This memo describes a search for the pressure at which CrB2 (P6/mmm) has a density of 5.639 g/cm³, within 0.020 g/cm³. Each run is a calculation with PBE in Quantum ESPRESSO. The available settings are limited to 0, 4, 8 and 16 GPa, and no runs are possible between or beyond them.

The search begins at 0 GPa. The result is 5.314 g/cm³. So far the result is too low. It is known that pressure raises the density, and this points to 8 GPa as the next setting. That run gives 5.490 g/cm³.

The straight line through the last two points crosses the target at about 14.8 GPa. Running at 16 GPa, the closest available setting, gives 5.648 g/cm³. That is within the accepted range of the target, so the search finishes here.